Calculations with r2SCAN in VASP were used to find the biaxial strain in the (001) plane at which the volume per atom of HfNbNO3 (P2_1) is 10.93 Å³, within 0.01 Å³. There are no runs outside -1.5, -1, -0.5 and 0 %, so intermediate settings cannot be checked.

At 0 % the result is 11.14 Å³. The value so far is too high. Since stretching a crystal usually gives it more volume, the next setting to try is -1 %, which gives 11.00 Å³.

A straight line through the last two runs hits the target at about -1.50 %. The nearest available setting is -1.5 %, which gives 10.93 Å³. That meets the target: -1.5 % gives 10.93 Å³, after three runs.